Which of 10 crystals of space group P4/nmm has a heat capacity at 300 K of 24.01 J/(K·mol of atoms), within 0.10 J/(K·mol of atoms)? Candidates are run in turn with PBEsol in VASP 6.6.1. Earlier calculations give the following values of mean nearest-neighbour distance for the candidates.

| candidate | mean nearest-neighbour distance (Å) |
|---|---|
| NaMgSb | 2.9796 |
| NaFeAs | 2.5260 |
| BaAgSF | 2.6220 |
| RbLiSe | 2.8994 |
| RbLiS | 2.7771 |
| RbLiO | 2.2858 |
| NbWC | 2.0930 |
| MoSiAs | 2.5494 |
| Cu2Sb | 2.5690 |
| NaInSi | 2.8696 |

Among crystals of space group P4/nmm, a larger mean nearest-neighbour distance has mostly gone with a higher heat capacity at 300 K in earlier results, and the search uses this to choose the next candidate.

1. Run 1: NbWC, 20.42 J/(K·mol of atoms).
2. Too low. Moving to a larger mean nearest-neighbour distance, RbLiS (2.7771 Å) is calculated and yields 23.62 J/(K·mol of atoms).
3. Fitting a straight line to the last two results gives a mean nearest-neighbour distance near 2.8605 Å. NaInSi, with 2.8696 Å, is closest among those left and returns 24.79 J/(K·mol of atoms).

Search closed without a match. From the results so far and the rule guiding the search, the wanted crystal should have a mean nearest-neighbour distance between 2.7771 Å and 2.8696 Å, yet none of the untried candidates falls in that range. The closest result was that of RbLiS, at 23.62 J/(K·mol of atoms).